Selecting one of the crystals that contain sodium by minimum direct gap

Among 14 crystals that contain sodium, I searched for one with a minimum direct gap within 0.300 eV of 4.122 eV, calculating the candidates one at a time with HSE06@PBE in GPAW. For the structures I relied on a prior relaxation with PBE. I already had the mean atomic mass for each candidate, as given below.

```
candidate   structure  mean atomic mass (u)
NaReS4       I4_1/amd                  56.2
NaLiCl2O8        Amm2                  19.1
NaMgSb         P4/nmm                  56.4
NaSrP           P-62m                  47.2
KNaCl2           R-3m                  33.2
Na2TaNbO6        Pmm2                  41.6
Na2TaAsO6         R-3                  39.8
RbNaAu6S4          Cm                 118.2
Na4Ag2SbAs       Amm2                  63.0
NaAsF6            R-3                  26.5
NaLiAl2S4        P3m1                  26.5
Na6IBrO2       P4/mmm                  37.7
K2NaYF6         Fm-3m                  30.4
NaAlH4          I-4m2                   9.0
```

I relied on a trend seen in earlier results for crystals that contain sodium: where the mean atomic mass is higher, the minimum direct gap mostly falls.

For the first candidate, NaReS4, the minimum direct gap is 1.136 eV. That is too low, so I turned next to a crystal with a lower mean atomic mass: NaAsF6, whose mean atomic mass is 26.5 u. It gives 7.546 eV. The linear estimate from the last two results is a mean atomic mass of about 42.4 u. Among the remaining crystals, Na2TaNbO6 with 41.6 u is nearest, and its result is 4.024 eV. I stopped at Na2TaNbO6, which gives 4.024 eV and so meets the target.